### Matching a desired minimum direct gap within a set of crystals of three elements

Which of 9 crystals of three elements has a minimum direct gap of 5.68 eV, within 0.20 eV? We answer this by calculating candidates one by one with mBJ in VASP 6.6.1. All structures were first relaxed with LDA and then used as they were. The candidates and their known mean atomic mass are these:

```
candidate                  mean atomic mass (u)
LiAlSe2 (R-3m)                               48
BaTiO3 (cubic perovskite)                    47
ZrHfO4 (P-4m2)                               56
Sr3P2O8 (R-3m)                               35
Hg3SeS2 (P3m1)                              124
Al2InSb3 (P3m1)                              89
LiGaO2 (Pna2_1)                              27
ZnCdSe2 (P-4m2)                              84
SiSnC3 (R3m)                                 37
```

Since earlier results for crystals of three elements show that a higher mean atomic mass mostly goes with a smaller minimum direct gap, this trend serves as a guide in the search.

1. A first calculation for LiAlSe2 yields a minimum direct gap of 2.81 eV.
2. Being below the target, this points to a lower mean atomic mass, so we try LiGaO2 at 27 u. It yields 5.72 eV.

This is the crystal we wanted, and the search ended after two runs.